We seek the biaxial strain in the (0001) plane at which Fe (hcp) has a Fermi velocity of 3.71 ×10⁵ m/s, to within 0.01 ×10⁵ m/s. The Fermi velocity is calculated with PBE using Elk. Before the calculations, each structure was relaxed using PBEsol. Consider only 0, +0.5, +1 and +1.5 %, since runs at any other setting are not possible here.

Start with 0 %. The result is 3.78 ×10⁵ m/s. At the outermost setting the value is too high. The remaining candidates all lie on one side, and the next is +0.5 %. This run gives 3.74 ×10⁵ m/s. A straight line through the last two runs reaches the target at about +0.88 %. The nearest available setting is +1 %, which gives 3.71 ×10⁵ m/s. The value is accepted. In total, three runs were made.